Here is our question. At which strain along [0001] under uniaxial stress does the mean nearest-neighbour distance of Si3Ge2Sn5 (R3m) reach 2.5687 Å, within 0.0010 Å? We answer it with PBE calculations in Quantum ESPRESSO. Only the following settings can be chosen for a run: -1.5, 0, +1.5 and +3 %.

We begin at +3 %. The first run gives 2.5788 Å. The current value is too high. Here the physics helps, since stretching a crystal usually moves its atoms apart. The next setting is therefore 0 %. It gives 2.5584 Å. From the last two runs, a linear estimate gives about +1.5 %. The nearest available setting is +1.5 %. It yields 2.5683 Å. We have hit the target within the tolerance. The search is over.